# Finding a crystal with the wanted band gap among crystals that contain yttrium

This page records a search among 9 crystals that contain yttrium for a band gap of 0.73 eV (tolerance 0.09 eV). Calculations were done one by one with PBEsol in FLEUR MaX-R8.1. I used structures that had already been relaxed with r2SCAN. The table below lists the mean atomic mass of each candidate, which was already known.

```
candidate,mean atomic mass (u)
YNbO4 (Cmmm),40.97
Y6Al2N (Fm-3m),66.82
YSc2InN4 (C2/m),43.71
LuYZrTa (Pmm2),134.01
YCu (CsCl type),76.23
LuY (P-6m2),131.94
YNbO4 (I4_1/a),40.97
Y6ScGaN8 (P2/m),47.51
YBi (rock salt),148.94
```

The choice follows a trend seen earlier among crystals that contain yttrium, where a higher mean atomic mass mostly goes with a smaller band gap. The first candidate is Y6Al2N, and its band gap comes out as 0.00 eV. Below the target, so I went to a lower mean atomic mass. YSc2InN4 (43.71 u) gives 0.87 eV. By a straight line through the two latest results, the target lies near a mean atomic mass of 47.43 u. So next is Y6ScGaN8, at 47.51 u: 0.27 eV. After three runs, the search ends without a match. Going by the results so far and the rule I used to pick candidates, the crystal I am after should have a mean atomic mass between 43.71 u and 47.51 u, but none of the untried candidates falls in that range. The closest I got was YSc2InN4, at 0.87 eV.